The biaxial strain in its plane is varied until the film height of Al2GaInSe6 (single layer) lies within 0.009 Å of 6.178 Å. The film height is obtained with PET-OMat-S in UPET. Only the settings 0, +1.2, +2.4 and +3.6 % are available for calculation.

A first calculation at 0 % gives 6.239 Å. A value that is too high at the end of the range leaves only one direction open. This was the case for the first run. The next run used +2.4 %. The calculation gave 6.115 Å.

A linear estimate gives about +1.2 %. The nearest setting that can be used is +1.2 %. It gives 6.178 Å. This result matches the target of 6.178 Å within the tolerance. The search ends here, after three runs.